## InAlN2 (P3m1): dependence of the density on biaxial strain in the (0001) plane

Calculations with SevenNet-l3i5 in SevenNet 0.13.0 were used to find the biaxial strain in the (0001) plane that brings the density of InAlN2 (P3m1) to 5.43 g/cm³ within 0.01 g/cm³. Calculations are available only at -1.6, -0.8, 0, +0.8 and +1.6 %.

The search starts at -0.8 %, with a result of 5.36 g/cm³.

The value obtained so far is too low, and stretching a crystal usually lowers its density. The search therefore moved to -1.6 %, where the result is 5.43 g/cm³.

This value lies within the tolerance of the target, and the search stops here.